Here the goal is a band gap of 0.32 eV, to within 0.02 eV, and the candidates are 11 crystals of space group Pm. Using LDA in Elk 10.4.9, we calculate them one at a time. For the geometry, an earlier relaxation with rev-vdW-DF2 was used.

Here is the known mean atomic mass for each candidate:

| candidate | mean atomic mass (u) |
|---|---|
| Ge2Sn2TeSe3 | 93 |
| GeSnSeS | 76 |
| Ge4TeSe2S | 76 |
| Ge3SnSe2S2 | 70 |
| Ge4Se3S | 70 |
| Ge3SnTe2Se2 | 94 |
| Ge2Sn2Te2SeS | 94 |
| SnPbSeS | 109 |
| Sn4TeSe2S | 99 |
| Ge2Sn2TeSe2S | 88 |
| Ge3SnTeSe2S | 82 |

Past results for crystals of space group Pm point the way, since a higher mean atomic mass in these crystals has mostly come with a smaller band gap. The search begins with Ge2Sn2TeSe3, giving 0.27 eV. The result is below the target, so we turn to a crystal with a lower mean atomic mass, namely Ge2Sn2TeSe2S (88 u), which gives 0.32 eV. With this result, the search is over: this is the crystal we wanted, found after two runs.